### Crystals of three elements: selection by Drude plasma energy

Which of 11 crystals of three elements has a Drude plasma energy of 4.74 eV, within 0.10 eV? Candidates are calculated one by one with LDA in SIESTA 5.4.2. Geometry came from a prior PBEsol relaxation. Earlier calculations supply Fermi velocity for all candidates, listed below.

```
candidate	structure	mean Fermi velocity (×10⁵ m/s)
NbWMo2	Cmmm	7.268
NbMoN2	Pmm2	4.644
TaSiC2	P-4m2	4.131
WSiC2	R3m	3.469
HfWSi	P3m1	3.635
MoSiC2	P-4m2	3.974
NbSiC2	P-4m2	3.540
WMoN2	Pmm2	5.599
TiWC	P3m1	2.202
TiWN	P3m1	5.465
Li2MgPb	Heusler	8.788
```

Earlier results for crystals of three elements show that a higher Fermi velocity mostly comes with a higher Drude plasma energy. This guides the choice of candidate.

First candidate: WSiC2. Drude plasma energy: 3.60 eV. Result too low. Next candidate NbMoN2, Fermi velocity 4.644 ×10⁵ m/s, higher than before. Result 4.96 eV. Line through the last two results: Fermi velocity ≈ 4.454 ×10⁵ m/s. Nearest candidate left is TaSiC2 at 4.131 ×10⁵ m/s. It gives 4.67 eV. Match found after three runs: this is the crystal that was sought.